On the thickness of a film with (11-20) faces required for a given mean nearest-neighbour distance of TiNbCN (P3m1)

To find the thickness of a film with (11-20) faces at which TiNbCN (P3m1) has a mean nearest-neighbour distance of 2.06 Å (within 0.01 Å), I ran a series of PET-OMAD-S calculations in UPET. No settings other than 4.4, 5.9, 7.4 and 8.9 Å can be used for the runs.

At 8.9 Å, the calculation gives 2.08 Å. With the first run at the end of the available range giving a value that is too high, all remaining settings lie on one side of it. Of these, 5.9 Å is tried next and gives 2.04 Å.

The results at 5.9 Å and 8.9 Å are on either side of the target. A run at 7.4 Å, in between, gave 2.06 Å. That is close enough to the target of 2.06 Å, and the search concludes after three runs.